This search looks for the share of Si replaced by Na at which the maximum gap near the Fermi level of SiO2 (rutile) comes to 3.9 eV, to within 0.2 eV. HSE06 calculations, run in VASP 6.6.1. These calculations start from structures relaxed with r2SCAN. We can compute at 0, 6.25, 12.5 and 25 %, and at no setting in between.

The starting run, at 12.5 %, yields 4.9 eV.

The value is above target. To find the direction, a second run at 0 % gives 7.7 eV.

The result moved away from the target, so 25 %, on the other side, is next: 3.8 eV.

Close enough to the target of 3.9 eV. Search finished.

For exactly 3.9 eV, interpolation gives about 23.86 %.

For reference, the full sequence of runs is collected in the following table.

```
share replaced (%)  max. gap near the Fermi level (eV)
12.5                                               4.9
0                                                  7.7
25                                                 3.8
```